The aim is to find the strain along [001] under uniaxial stress at which the mean nearest-neighbour distance of AlCu6Sn (Pmm2) reaches 2.5944 Å, within 0.0010 Å. Calculations with SevenNet-0 in SevenNet answer this. Only the settings -1.5, 0, +1.5 and +3 % were available for the runs.

Run one is at −1.5 %, with a result of 2.5980 Å.
Since the first setting lies at one end of the range, a result that is too high leaves only one side open. The search moves to 0 %. This run gives 2.5967 Å.
Fitting a straight line to the last two runs points to about +2.7 %. We take +3 % as the nearest option. The result is 2.5862 Å.
The target lies between the results at 0 % and +3 %. The next run is at +1.5 %, between them. It gives 2.5914 Å.
No setting meets the target of 2.5944 Å. The neighbouring settings 0 % and +1.5 % give results on either side of it, but neither lies within the tolerance. The closer of the two is 0 %, with 2.5967 Å. A straight line between the two results reaches the target at about +0.7 %.